## Search among crystals of space group P-3m1 for a given maximum zone-centre phonon frequency without LO shift

This section searches 13 crystals of space group P-3m1 for one with a maximum zone-centre phonon frequency without LO shift of 349 cm⁻¹ to within 10 cm⁻¹, calculating the maximum zone-centre phonon frequency without LO shift of each candidate in turn with PBE+D3(BJ) in GPAW 26.7.0. Known mean atomic mass of the candidates:

| candidate | mean atomic mass (u) |
|---|---|
| PtSb2 | 146.20 |
| GaInSeS | 73.89 |
| HfPtSe4 | 114.91 |
| PtSnS4 | 73.67 |
| GeSnSe4 | 84.54 |
| PtAs2 | 114.97 |
| ZrHfSe4 | 97.60 |
| ZnCd2I6 | 116.84 |
| TaSnSe4 | 102.59 |
| ZrSnS4 | 56.36 |
| Al2SeS | 41.25 |
| WSeS | 98.29 |
| ReSeS | 99.08 |

For crystals of space group P-3m1, earlier results indicate that the maximum zone-centre phonon frequency without LO shift is mostly lower when the mean atomic mass is higher. This is used to select candidates.

1. Run 1: PtAs2, maximum zone-centre phonon frequency without LO shift 181 cm⁻¹.
2. The result is too low. PtSnS4, with a lower mean atomic mass of 73.67 u, follows and gives 349 cm⁻¹.

This meets the target within the tolerance, and the search among the crystals ends here.